At what biaxial strain in the (001) plane does the density of MnCoNi3Pd3 (P-4m2) come to 9.69 g/cm³, within 0.01 g/cm³? Calculations with PET-OMat-S in UPET 0.3.1 answer this. The computed data cover only the settings -0.5, 0, +0.5 and +1 %.

Initially, at 0 %, the value is 9.77 g/cm³. The result is too high, and because stretching a crystal usually lowers its density, the correction points toward +1 %. The run there gives 9.69 g/cm³. This meets the target within the tolerance and concludes the search.